Which of 16 crystals of space group Fm-3m has an effective hole mass of 0.356 mₑ, within 0.040 mₑ? The effective hole mass is calculated with PBE in CP2K 2026.2, one candidate at a time. These calculations use structures previously relaxed with PBEsol. Known values of band gap from earlier calculations:

| candidate | band gap (eV) |
|---|---|
| TiSnPb2O6 | 2.531 |
| Zr3SnO4F6 | 2.166 |
| Cs3Sb | 0.967 |
| Ba2YNbO6 | 3.012 |
| Na2LiAlH6 | 2.712 |
| LaYAl2O6 | 3.066 |
| LaYSc2O6 | 2.486 |
| TiMnPb2O6 | 0.628 |
| Ba2ZrHfO6 | 3.342 |
| Ca2ZrPbO6 | 2.965 |
| Ca6SnO8 | 3.254 |
| Ti2SnPbO6 | 1.196 |
| Rb2MgZnH6 | 0.318 |
| Sr2HfSnO6 | 4.104 |
| KNa2TlF6 | 3.421 |
| Ca6HfO8 | 4.155 |

Among crystals of space group Fm-3m, a larger band gap mostly goes with a larger effective hole mass, according to earlier results. The search uses this.

First comes Ba2YNbO6, which gives 1.310 mₑ.

This is more than the target, which points toward a smaller band gap. TiMnPb2O6, with 0.628 eV, gives 0.377 mₑ.

That meets the target of 0.356 mₑ, and the search stops after two runs.